Which of 13 crystals that contain carbon reaches an elastic constant C12 of 124.1 GPa, within 8.0 GPa? Each candidate is calculated in turn with SevenNet-l3i5 in SevenNet 0.13.0. The formation energy of each candidate, known from earlier calculations, is listed below.

| candidate | structure | formation energy (eV/atom) |
|---|---|---|
| ZrVWC2 | R3m | -0.40 |
| Ti3V3Al2C4 | P-3m1 | -0.67 |
| NdNi3C | Pm-3m | -0.09 |
| HfTaNbC3 | I4mm | -0.74 |
| Hf3Al2W3C4 | P3m1 | -0.32 |
| HfTaC2 | P-3m1 | -0.42 |
| MgScInC | P-6m2 | -0.17 |
| HfTiCN | P3m1 | -1.23 |
| TaGeSnC | P3m1 | 0.60 |
| HfNbCN | P4/mmm | -1.16 |
| Zr2Hf3C4N | R3m | -1.14 |
| Nb2Al3C4 | P6_3/mmc | -0.32 |
| SiSnPbC | P3m1 | 0.60 |

Since earlier results for crystals that contain carbon mostly pair a higher formation energy with a lower elastic constant C12, the search is steered accordingly.

First, NdNi3C is calculated, giving 88.7 GPa.

The result is too low, which points to a lower formation energy. The next candidate is therefore ZrVWC2, with a formation energy of -0.40 eV/atom, and it gives 120.3 GPa.

After two runs, ZrVWC2 gives 120.3 GPa and so meets the target.